### Search among crystals that contain titanium for a crystal with the wanted mean nearest-neighbour distance

We are looking for a crystal with a mean nearest-neighbour distance of 1.96 Å, give or take 0.01 Å, among 8 crystals that contain titanium. Each candidate is calculated in turn with SevenNet-l3i5+D3(BJ), using SevenNet. Below, for each candidate, is its mean atomic mass, which is known beforehand.

| candidate | structure | mean atomic mass (u) |
|---|---|---|
| TiGe3O8 | Immm | 32.81 |
| TiSnO3 | P4mm | 42.91 |
| TiSi4C5 | R3m | 22.03 |
| HfTiO4 | P2_1/c | 48.39 |
| BaTiAl2O6 | R32 | 33.52 |
| BaSrZrTiO6 | F-43m | 46.00 |
| TiSe2 | Pca2_1 | 68.60 |
| TiSi2O6 | C222 | 22.23 |

Among crystals that contain titanium, a higher mean atomic mass has mostly gone with a larger mean nearest-neighbour distance in earlier results. The search uses this as a guide.

We begin with BaSrZrTiO6. Its mean nearest-neighbour distance is calculated as 2.17 Å.

Too high. Moving to a lower mean atomic mass, we try TiGe3O8 (32.81 u), which gives 1.90 Å.

Linear estimate from the last two results: a mean atomic mass of about 35.74 u. The closest remaining candidate is BaTiAl2O6, at 33.52 u, which gives 1.93 Å.

As the result is below the target, the next candidate should have a higher mean atomic mass. TiSnO3, at 42.91 u, comes out at 1.96 Å.

TiSnO3 meets the target with 1.96 Å, after four runs in all.